The aim is to find the biaxial strain in the (0001) plane for which CuAu2Sn3 (P6_3/mmc) has a density of 10.739 g/cm³, with a tolerance of 0.010 g/cm³. Each run is a calculation with PET-MAD-S 1.6 in UPET. Keep in mind that runs exist for -2.25, -1.5, -0.75 and 0 % only.

We start at −1.5 %, which gives 10.671 g/cm³. We know that stretching a crystal usually lowers its density. With the value too low, the next run uses −2.25 % and gives 10.745 g/cm³. The result lies within the tolerance, and no further runs are needed.